A search among crystals of space group Immm that contain oxygen for a given volume per atom

Target: a volume per atom of 10.12 Å³, within 0.30 Å³. Candidates: 14 crystals of space group Immm that contain oxygen. Method: SevenNet-0 in SevenNet, one candidate per run.

The mean atomic mass is known for every candidate. It is listed below.

| candidate | mean atomic mass (u) |
|---|---|
| Zr2HfO6 | 50.77 |
| HfTiSi2O8 | 34.21 |
| Zr2NbO6 | 41.26 |
| Si3SnO8 | 27.58 |
| Sr2PdO3 | 54.94 |
| ZrHf3O8 | 62.89 |
| TiNbV2O8 | 30.89 |
| Si3PbO8 | 34.95 |
| Sr2MnO3 | 46.36 |
| Y2TaAs3O | 85.65 |
| Si3GeO8 | 23.74 |
| TiSi3O8 | 21.68 |
| Ag2PdO2 | 70.83 |
| TiGe3O8 | 32.81 |

Among crystals of space group Immm that contain oxygen, those with a higher mean atomic mass mostly have a larger volume per atom, according to earlier results. The search uses this trend. For Zr2HfO6, the first candidate, the volume per atom is 11.21 Å³. Too high, so a crystal with a lower mean atomic mass is tried: Sr2MnO3, at 46.36 u, which gives 15.69 Å³. Sr2MnO3 breaks the rule of thumb. Its result lies further from the target. Other factors besides mean atomic mass matter. The search continues. Since the value is too high, we try TiSi3O8. Its mean atomic mass of 21.68 u is lower. The result is 8.68 Å³. The last two results suggest, by a linear estimate, a mean atomic mass of about 26.75 u. Si3SnO8 is closest among those left, at 27.58 u. It yields 9.17 Å³. A straight line through the last two results puts the target at a mean atomic mass of about 39.02 u. Of the remaining candidates, Zr2NbO6 comes nearest, at 41.26 u. It gives 11.10 Å³. A linear estimate from the last two results points to a mean atomic mass near 34.31 u. The closest remaining candidate is HfTiSi2O8 (34.21 u). Its result is 9.82 Å³. It meets the target within the tolerance. The search ends after six runs.